Calculations with optB88-vdW in CP2K serve to determine the biaxial strain in the (010) plane at which GeSnTe2 (Pmn2_1) reaches a mean nearest-neighbour distance of 2.9092 Å, within 0.0004 Å. Calculations can be carried out only at the following settings: -0.8, 0, +0.8 and +1.6 %.

A first run at 0 % yields 2.9111 Å. To find the direction, a second run is made at +0.8 %, because the first value is too high. The result is 2.9092 Å. This is within the tolerance of the target, and the search ends.